Finding the biaxial strain in the (100) plane that gives Ni2SiGe (P2_1/m) the wanted density

The question here is at which biaxial strain in the (100) plane the density of Ni2SiGe (P2_1/m) reaches 6.91 g/cm³, within 0.01 g/cm³. We answer it with MACE-MPA-0 calculations in MACE 0.3.16. Runs can only be done at the following settings: -1.6, -0.8, 0, +0.8 and +1.6 %.

Starting at 0 %, we get 7.02 g/cm³.

Given that stretching a crystal usually lowers its density, and with the last value too high, the search moves on to +1.6 %. That run gives 6.91 g/cm³. That lands within the tolerance, so we are done after two runs.